**Maximum zone-centre phonon frequency without LO shift across crystals that contain gallium: a screening study**

One candidate at a time, the maximum zone-centre phonon frequency without LO shift of 16 crystals that contain gallium is calculated with PBE+D4 in CP2K 2026.2 until one lies within 30 cm⁻¹ of 482 cm⁻¹.

For each candidate, the volume per atom is already known from earlier calculations:

| candidate | volume per atom (Å³) |
|---|---|
| GaAlN2 (P-4m2) | 10.95 |
| AlGa2As2P (I-4m2) | 21.98 |
| GaBAsN (P3m1) | 12.80 |
| GaBAsN (P-6m2) | 15.52 |
| GaInSe2 (P6_3mc) | 26.97 |
| GaIn2As2N (I-4m2) | 22.06 |
| GaIn2As3 (I-4m2) | 26.76 |
| AlGaSbP (R3m) | 24.25 |
| AlGaSbAs (R3m) | 26.06 |
| AlGa2SbAs2 (I-4m2) | 24.82 |
| GaInSe2 (P-6m2) | 26.80 |
| AlGa2As2N (I-4m2) | 18.60 |
| GaTlP2 (R3m) | 23.77 |
| GaBPN (P3m1) | 11.77 |
| GaBP2 (R3m) | 15.61 |
| GaTlS2 (P-6m2) | 24.31 |

Among crystals that contain gallium, a larger volume per atom has mostly gone with a lower maximum zone-centre phonon frequency without LO shift in earlier results. The choice of candidates follows this trend. First in line is GaBP2, whose maximum zone-centre phonon frequency without LO shift is 733 cm⁻¹. Too high. Next comes AlGa2As2P, whose volume per atom is larger, at 21.98 Å³, and its result is 395 cm⁻¹. Too low. Next comes AlGa2As2N, whose volume per atom is smaller, at 18.60 Å³, and its result is 476 cm⁻¹. Thus the crystal being looked for is found after three runs.